## Screening films with (001) faces by minimum direct gap

Among 12 films with (001) faces, I search for a minimum direct gap of 3.222 eV within 0.200 eV, using r2SCAN+D3(BJ)-ATM in the unnamed code for one candidate after another.

Earlier calculations provide the mean nearest-neighbour distance for each candidate, as follows.

| candidate | crystal structure | film | mean nearest-neighbour distance (Å) |
|---|---|---|---|
| LaScO3(001) | Pnma | 8.5 Å | 2.12 |
| Zr5Si5Se4O16(001) | – | 13 Å, Se at the surface | 1.81 |
| CaSO4(001) | Cmcm | 10.5 Å | 1.62 |
| LaBiO4(001) | C2/c | 8.3 Å | 2.13 |
| ThGeO4(001) | I4_1/a | 8.6 Å | 1.86 |
| Li2TiF6(001) | P4_2/mnm | 9.1 Å | 1.88 |
| Mg4Zn3O7(001) | C2/m | 13.4 Å | 2.04 |
| ZrSiO4(001) | – | 13 Å, O at the surface | 1.73 |
| SiGeN2O(001) | P2_1 | 4.8 Å | 1.70 |
| ScN(001) | rock salt | 15.8 Å | 2.21 |
| NbGaO4(001) | P2/c | 12.4 Å | 1.89 |
| TaAlO4(001) | C2/m | 6.1 Å | 1.86 |

For films with (001) faces, a larger mean nearest-neighbour distance has mostly gone with a smaller minimum direct gap in earlier results, and this guided my choice. For ZrSiO4(001), the first candidate, I get 4.674 eV. To bring the value down, I pick ThGeO4(001), with a larger mean nearest-neighbour distance (1.86 Å), and get 4.533 eV. Too high, so next comes Mg4Zn3O7(001) with a larger mean nearest-neighbour distance of 2.04 Å, giving 2.911 eV. Since the value is below the target, I choose NbGaO4(001), whose mean nearest-neighbour distance is smaller at 1.89 Å. Its result is 3.123 eV. This is the crystal I was looking for.